# Tuning the density of states near the Fermi level of ZrOs2 (P6_3/mmc) by biaxial strain in the (0001) plane

For ZrOs2 (P6_3/mmc), we look for the biaxial strain in the (0001) plane that gives a density of states near the Fermi level of 0.939 states/eV per atom within 0.007 states/eV per atom. The density of states near the Fermi level is calculated with PBEsol, using VASP 6.6.1. Runs can be done at -2.4, -1.2, 0, +1.2 and +2.4 %, and at no other setting.

Starting at +1.2 %, the calculation gives 0.923 states/eV per atom. Too low. A single run does not say which way to change the setting, so the next run is at -1.2 %. It gives 0.852 states/eV per atom.

The last step went the wrong way. The next run is on the other side, at +2.4 %. It gives 0.942 states/eV per atom. This result is within the tolerance, and the search ends after three runs. Interpolated between the runs, the setting that gives exactly 0.939 states/eV per atom is about +2.21 %.

For reference, the runs described so far are given below in the order of calculation.

```
strain (%)  DOS within 0.4 eV of the Fermi level (states/eV per atom)
1.2                                                             0.923
-1.2                                                            0.852
2.4                                                             0.942
```